Target: an effective electron mass of 0.758 mₑ, within 0.030 mₑ. Candidates: 9 crystals that contain hafnium. Method: PBE in PySCF, one calculation at a time. A relaxation with PBEsol preceded these calculations.

From earlier calculations, the minimum direct gap is known for every candidate. It is listed below.

\begin{tabular}{lrr}
\hline
candidate & structure & minimum direct gap (eV) \\
\hline
SrHf2PbO6 & Amm2 & 3.58 \\
SrHf2PbS6 & Amm2 & 1.06 \\
HfTiPb2O6 & P4mm & 1.97 \\
SrHf2PbSe6 & Amm2 & 0.54 \\
Sr2HfPbO6 & P4/mmm & 1.39 \\
Zr3HfS8 & P-43m & 0.90 \\
Zr3HfO8 & P-43m & 4.28 \\
BaSrHfTiO6 & F-43m & 2.47 \\
HfPtSi & half-Heusler & 2.26 \\
\hline
\end{tabular}

For crystals that contain hafnium, a larger minimum direct gap mostly goes with a larger effective electron mass. We use this to pick the next candidate.

The first candidate is Sr2HfPbO6. Its effective electron mass comes out at 0.214 mₑ.

Since the result is too low, the next candidate has a larger minimum direct gap. This is Zr3HfO8, with 4.28 eV. Its result: 1.210 mₑ.

The result is above the target. So the next pick is BaSrHfTiO6, with a smaller minimum direct gap of 2.47 eV. It gives 0.619 mₑ.

The value falls short. The choice moves to a larger minimum direct gap: SrHf2PbO6, at 3.58 eV. It gives 0.738 mₑ.

The tolerance is met, so this is the crystal we wanted.